The question here is which pressure sets the volume per atom of VSb (zinc blende) to 25.9 Å³, within 0.6 Å³, and we answer it with r2SCAN calculations in the unnamed plane-wave code. Calculations are possible at -2, -1, 0, 1.8, 4.2, 9, 18, 30, 45 and 60 GPa and at no intermediate or further settings.

A first calculation at 4.2 GPa gives 27.7 Å³. So far the result is too high, and pressure lowers the volume per atom. The search therefore continues with 30 GPa and obtains 21.9 Å³. The last two runs, joined by a straight line, point to about 12.2 GPa. At 9 GPa, the nearest available setting, the result is 26.0 Å³. With this value inside the tolerance, no further run is needed.

The table below lists every run described above in the order in which it was made.

| pressure (GPa) | volume per atom (Å³) |
|---|---|
| 4.2 | 27.7 |
| 30 | 21.9 |
| 9 | 26.0 |